# Target in-plane stress of Nb4AsP3 (Pmm2): scan over biaxial strain in the (001) plane

We searched for the biaxial strain in the (001) plane that brought the in-plane stress of Nb4AsP3 (Pmm2) to 5.31 GPa, within 0.70 GPa, using r2SCAN calculations in VASP. Calculations were possible only at -2, -1, +1 and +2 %, so the search was restricted to these settings.

At -2 %, the first calculation gave -7.68 GPa. Because more stretching needs more tensile stress, a value that was too low pointed towards +1 %. The run at +1 % gave 3.61 GPa. The last step went the right way but not far enough, so the next run was made further on, at +2 %. It gave 7.06 GPa. No setting met the requirement. The neighbouring settings +1 % and +2 % gave results on either side of 5.31 GPa, and both were outside the tolerance. +1 % came closest, at 3.61 GPa, and linear interpolation placed the target at roughly +1.5 %.